## Finding a crystal with a given band gap among crystals of space group Cm

Which of 9 crystals of space group Cm comes to a band gap of 2.7 eV, within 0.1 eV, is found by calculating the candidates one after another with PBE in GPAW with local orbitals. Before these calculations, each structure was relaxed with another method, r2SCAN. Each candidate comes with a known mean atomic mass, as listed here.

| candidate | mean atomic mass (u) |
|---|---|
| Hf2Si2SO7 | 46.43 |
| Si2Sn2SO7 | 36.47 |
| Mg2ZnCd2Se2S3 | 59.29 |
| Mg2ZnCdSe2S2 | 56.06 |
| AlGaIn8Sb10 | 111.64 |
| Si2Ge3Sn | 65.46 |
| AlGa5As6 | 68.76 |
| Zr2Si2SO7 | 31.89 |
| Y2SiGeO7 | 35.50 |

The choice of candidates is guided by what earlier results show for crystals of space group Cm: a higher mean atomic mass usually comes with a smaller band gap. First in line is Si2Ge3Sn, with a result of 0.2 eV. Too low, so we move to a lower mean atomic mass. The choice is Zr2Si2SO7, whose mean atomic mass is 31.89 u, and its result is 2.7 eV. The target of 2.7 eV has now been reached closely enough, and this crystal ends the search after two runs.